Looking for a target band gap among crystals of space group Cm

This search goes through 10 crystals of space group Cm to find one with a band gap of 0.496 eV, within 0.100 eV. The band gap is calculated for one candidate at a time, using PBE in VASP 6.6.1.

We start from the formation energy of the candidates, which earlier calculations have already provided.

\begin{tabular}{lr}
\hline
candidate & formation energy (eV/atom) \\
\hline
AlWMo2N4 & -0.3885 \\
Y2ScNbO7 & -3.3371 \\
Al3GaB2AsP5 & -0.3113 \\
TaNb2AlCo8 & -0.2652 \\
Ge13C3 & 0.4346 \\
ZrHfTiPb3O9 & -2.4647 \\
Ga4Sb3As & -0.1732 \\
Si3GeSnC & 0.3807 \\
Al2B2PN3 & -0.7567 \\
Al5Ga3SbP7 & -0.4563 \\
\hline
\end{tabular}

Earlier results for crystals of space group Cm show that those with a higher formation energy mostly have a smaller band gap. We use that to pick the next candidate.

The first candidate is Ga4Sb3As, and its band gap comes out as 0.000 eV. Too low, so the next candidate should have a lower formation energy. We take Al5Ga3SbP7 (-0.4563 eV/atom) and get 0.512 eV. So this crystal matches within the tolerance, and the search stops here.